# Finding the strain along [110] under uniaxial stress that sets the volume per atom of Ca2GeO4 (I4/mmm)

Target: a volume per atom of 11.71 Å³ for Ca2GeO4 (I4/mmm), within 0.01 Å³. Setting: strain along [110] under uniaxial stress. Method: HSE06 in VASP. Calculations are available only at 0, +0.5, +1 and +1.5 %.

We start at +1 %. This gives 11.74 Å³. So far the value is too high. The next setting is 0 %, chosen because stretching a crystal usually gives it more volume. It gives 11.67 Å³. A straight line through the last two points meets the target near +0.57 %. We take +0.5 %, the nearest setting, which gives 11.71 Å³. It matches the target of 11.71 Å³ within the tolerance. No further runs are needed.